We search for the strain along [010] under uniaxial stress at which the volume per atom of HfTa2NbO8 (Imm2) reaches 11.71 Å³ within 0.01 Å³, using PBEsol calculations in SIESTA 5.4.2. The available settings are limited to -3, -2, -1 and 0 %.

We start at 0 % and obtain 11.87 Å³. The current value is too high. Since stretching a crystal usually gives it more volume, the next run uses −2 % and gives 11.75 Å³. A linear estimate from the last two runs places the target near −2.7 %. We run the closest available setting, −3 %, and obtain 11.69 Å³. No setting meets the tolerance. The target of 11.71 Å³ lies between the results for −3 % and −2 %, which are neighbouring settings, but neither result falls within the tolerance. The closer of the two is −3 %, with 11.69 Å³. A linear interpolation between the two results reaches the target at about −2.7 %.